### Screening crystals of three elements for a given minimum direct gap

The question is which of 8 crystals of three elements reaches a minimum direct gap of 2.7 eV, with a tolerance of 0.1 eV. PBE0 calculations in VASP test one candidate at a time. The structures used here had earlier been relaxed with rVV10. Each candidate comes with a known mean atomic mass:

| candidate | mean atomic mass (u) |
|---|---|
| Cr3WO12 (Pm) | 33.24 |
| WMoTe4 (P-6m2) | 131.70 |
| Sc2Ge2Se5 (P-3m1) | 70.00 |
| GeSiC2 (P-6m2) | 31.18 |
| GeSnC2 (P-6m2) | 53.84 |
| WMoS4 (P-6m2) | 68.01 |
| WMoSe4 (P-6m2) | 99.28 |
| Sc2Ge2Te5 (P-3m1) | 97.02 |

For crystals of three elements, earlier results show that the minimum direct gap is mostly smaller when the mean atomic mass is higher, so the next candidate is chosen with that in mind.

GeSiC2 comes first. Its minimum direct gap is 3.1 eV. The result is too high. Next is GeSnC2, whose mean atomic mass is higher at 53.84 u, and it gives 2.7 eV. This crystal meets the target within the tolerance, which ends the search.